The search covers 13 crystals that contain magnesium. Sought: a mean nearest-neighbour distance of 2.946 Å within 0.030 Å, calculated with SevenNet-0 in SevenNet 0.13.0, one candidate per run.

Each candidate's mean atomic mass is already available:

| candidate | mean atomic mass (u) |
|---|---|
| Mg4HfTiO8 (P222_1) | 32.3 |
| Mg2SiGeO6 (R3) | 24.5 |
| Mg3ZnO4 (P2/m) | 25.3 |
| Mg2SiSnP4 (I-4) | 39.9 |
| LiMg5O3F5 (R3m) | 19.4 |
| Mg4As2BrCl (P2/m) | 45.3 |
| MgZnSi2O6 (I222) | 24.2 |
| CaMgMnO4 (I4mm) | 26.2 |
| Mg3Cu5O8 (Pm) | 32.4 |
| MgAl2O4 (spinel) | 20.3 |
| MgZnSn4O10 (Amm2) | 45.3 |
| MgAg4Sn (F-43m) | 95.7 |
| Mg2Al3GaO8 (R-3m) | 23.4 |

For crystals that contain magnesium, mean atomic mass and mean nearest-neighbour distance have mostly risen together in earlier results: a higher mean atomic mass, a larger mean nearest-neighbour distance. Candidates are picked accordingly.

1. For MgZnSn4O10, calculated first, the result is 2.043 Å.
2. A higher mean atomic mass should raise the result. Candidate MgAg4Sn (95.7 u) gives 2.949 Å.

This crystal is the one sought. Search complete.